## Which of the crystals of space group P6_3/mmc has the wanted volume per atom?

The goal here is to find, among 13 crystals of space group P6_3/mmc, a crystal with a volume per atom of 21.120 Å³, within 0.500 Å³. Each candidate is calculated separately with TPSS in VASP. For every candidate, the mean atomic mass is already known. It is given in the following table.

```
candidate	mean atomic mass (u)
ZrN	52.6
BaO	76.7
Ti3Ga	53.3
ScTlS2	78.4
YAlO3	32.8
MgIn2Pb	115.3
Si	28.1
MgO	20.2
NiSb	90.2
Pd	106.4
Ge	72.6
Cu	63.5
TiGe	60.2
```

The choice of candidate is guided by earlier results for crystals of space group P6_3/mmc, in which a higher mean atomic mass mostly came with a larger volume per atom. For Ge, the first candidate, the calculated volume per atom is 23.751 Å³. Too high. The next choice is TiGe, with a lower mean atomic mass of 60.2 u, and it yields 20.887 Å³. This result meets the tolerance, so this crystal is the one we wanted.